# Finding the strain along [010] under uniaxial stress at which ZrNbNi2 (Pm) has the required mean nearest-neighbour distance

The aim is to find the strain along [010] under uniaxial stress at which the mean nearest-neighbour distance of ZrNbNi2 (Pm) comes to 2.5316 Å, within 0.0020 Å, using PBEsol calculations in SIESTA. The accessible settings are limited to -3.6, -2.4, -1.2 and 0 %, and no intermediate values can be run.

A first run at 0 % yields 2.5544 Å. At this stage the value is too high. Given that stretching a crystal usually moves its atoms apart, −1.2 % is the setting to try next, and it gives 2.5425 Å. Drawing a straight line through the last two results points to about −2.3 %. At −2.4 %, the nearest setting available, the result is 2.5321 Å. Here the result falls within the tolerance, which concludes the search.

Listed in the following table are all runs, in the order they were made.

\begin{tabular}{lr}
\hline
strain (\%) & mean nearest-neighbour distance (Å) \\
\hline
0 & 2.5544 \\
-1.2 & 2.5425 \\
-2.4 & 2.5321 \\
\hline
\end{tabular}